## Searching crystals of three elements for a wanted volume per atom

The goal is a volume per atom of 27.52 Å³, within 0.60 Å³. The candidates are 11 crystals of three elements. We calculate them one after the other with r2SCAN, using VASP. The mean atomic mass of each candidate is already known. It is listed below.

```
candidate         structure  mean atomic mass (u)
MnCo2Sn             Heusler                 72.88
BiSbTe3                Immm                142.71
BiVO4                  Cmmm                 53.99
InAg2Au              P4/mmm                131.88
Hf2AlCu                P3m1                111.88
NaNiF3     cubic perovskite                 27.74
Pt6SiSn2                P-6                159.55
Sc4InN5              I4/mmm                 36.47
YAgS2                  R-3m                 65.22
Al4Sb3P                Cmmm                 63.02
Zr4Nb3N7               C2/m                 52.98
```

For crystals of three elements, earlier results show that a higher mean atomic mass mostly goes with a larger volume per atom. We use this to pick the next candidate. The search begins with BiVO4, which gives 12.78 Å³. Too low. We move to a higher mean atomic mass and choose BiSbTe3, whose mean atomic mass is 142.71 u. The result is 33.13 Å³. A linear estimate from the last two results gives a mean atomic mass of about 118.25 u. Among the crystals left, Hf2AlCu is nearest, at 111.88 u. It gives 18.31 Å³. A straight line through the last two results puts the target at a mean atomic mass of about 131.04 u. Of the crystals left, InAg2Au comes nearest, with 131.88 u. It gives 18.44 Å³. After four runs, no crystal was found. The results point to a mean atomic mass from 131.88 u to 142.71 u. None of the remaining candidates falls in this window. BiSbTe3 came closest, at 33.13 Å³.